Calculations with PBEsol in GPAW 26.7.0 are used to find the biaxial strain in the (11-20) plane that brings the strain normal to the plane of BaMoS3 (P6_3/mmc) to -0.5 %, within 0.1 %. Calculations can be done at -1.6, -0.8, +0.8 and +1.6 % and at no other setting.

Starting at -1.6 %, the result is 1.3 %.

It is known that a crystal that is stretched in a plane usually gets thinner across it. With the current value too high, the search continues at +0.8 %, which yields -0.5 %.

With this value the target of -0.5 % is met, and no further run is needed.